Target: a Young's modulus of 177.3 GPa, within 5.0 GPa. Candidates: 8 crystals that contain indium. Each is calculated in turn with SevenNet-l3i5 in SevenNet 0.13.0.

Each candidate's mean nearest-neighbour distance is already known from earlier calculations, as listed below.

| candidate | structure | mean nearest-neighbour distance (Å) |
|---|---|---|
| GaInAsN | P3m1 | 2.16 |
| AlGaIn3P3N2 | Cm | 2.17 |
| AlIn4SbAs4 | Cm | 2.62 |
| InB4Sb5 | Cm | 2.33 |
| AlGaInN3 | P3m1 | 1.96 |
| YGa2InO6 | Cm | 1.97 |
| Ga3In2As5 | C2 | 2.53 |
| Y2InCu | P4/mmm | 3.17 |

Among crystals that contain indium, a larger mean nearest-neighbour distance has mostly gone with a lower Young's modulus in earlier results. The choice follows this trend. The first candidate is AlIn4SbAs4, with a Young's modulus of 55.7 GPa. Too low. Next comes AlGaInN3, with a smaller mean nearest-neighbour distance of 1.96 Å. Result: 191.8 GPa. A linear estimate from the last two results gives a mean nearest-neighbour distance of about 2.03 Å. The closest remaining candidate is YGa2InO6, with 1.97 Å. It gives 134.2 GPa. The search ends here without a match. Going by the results so far and the search rule, the wanted crystal should have a mean nearest-neighbour distance between 1.96 Å and 1.97 Å. None of the untried candidates falls in that range. The closest result was that of AlGaInN3, at 191.8 GPa.